The task is to find, among 8 crystals of two elements, a crystal whose effective electron mass is 0.358 mₑ. A deviation of 0.003 mₑ is allowed. The calculations use PBE in Elk 10.4.9, one crystal after another.

The table lists the band gap for each candidate. These values come from earlier calculations.

```
candidate    structure  band gap (eV)
SiC        zinc blende            1.4
AlAs       zinc blende            1.5
MgS             P6_3mc            3.4
CsBr         CsCl type            4.3
CsI          CsCl type            3.7
CsCl         CsCl type            5.0
ZrO2          P4_2/nmc            4.0
MgSe         rock salt            1.8
```

Among crystals of two elements, a larger band gap mostly goes with a larger effective electron mass. This is known from earlier results, and it guides our choice.

Start with CsI. Its effective electron mass is 0.295 mₑ. The value is below the target. The next candidate should have a larger band gap. We take CsBr, whose band gap is 4.3 eV. The result is 0.323 mₑ. A linear estimate from the last two results gives a band gap of about 5.0 eV. Among the crystals left, CsCl is nearest, at 5.0 eV. There we get 0.360 mₑ. This crystal meets the target of 0.358 mₑ. We stop after three runs.